At what biaxial strain in the (001) plane does the density of PtSi (Pnma) reach 12.682 g/cm³, within 0.030 g/cm³? Calculations with PBEsol in the unnamed code answer this question. Runs are possible at -2, -1, 0, +1 and +2 % and at no other setting.

At −1 %, the calculation yields 12.572 g/cm³.

At this stage the value is too low. Because stretching a crystal usually lowers its density, the search moves to −2 %. The result is 12.697 g/cm³.

With this result the target is met within the tolerance. In total the search took two runs.

By interpolation, a value of precisely 12.682 g/cm³ corresponds to about −1.88 %.